This section searches 10 crystals that contain niobium for a formation energy of -0.50 eV/atom within 0.07 eV/atom. Each candidate is calculated in turn with LDA in Quantum ESPRESSO. For each candidate, the mean nearest-neighbour distance is already known from earlier calculations:

```
candidate          mean nearest-neighbour distance (Å)
NbAl (P-3m1)                                      2.79
ZrHf2Nb3N6 (P3m1)                                 2.20
NbMo2 (P-3m1)                                     2.72
Nb4VN5 (P-6m2)                                    2.16
Nb2S5 (I4/mmm)                                    2.30
ZrNbSi2 (Pmmm)                                    2.64
Ti3NbC4 (P-43m)                                   2.02
ZrTaNb2W2 (Pmma)                                  2.79
HfNbC (R3m)                                       2.18
LiNbMnO4 (Imma)                                   1.95
```

Earlier results for crystals that contain niobium show that those with a larger mean nearest-neighbour distance mostly have a higher formation energy. This guides the choice of candidates.

1. We begin with ZrTaNb2W2, which gives 0.02 eV/atom.
2. This is too high, so we turn to a crystal with a smaller mean nearest-neighbour distance: NbMo2, with 2.72 Å, which gives -0.09 eV/atom.
3. We continue with ZrNbSi2, whose mean nearest-neighbour distance is smaller at 2.64 Å, because the last result is too high. This yields -0.49 eV/atom.

This crystal is the one the search looks for, so it ends here.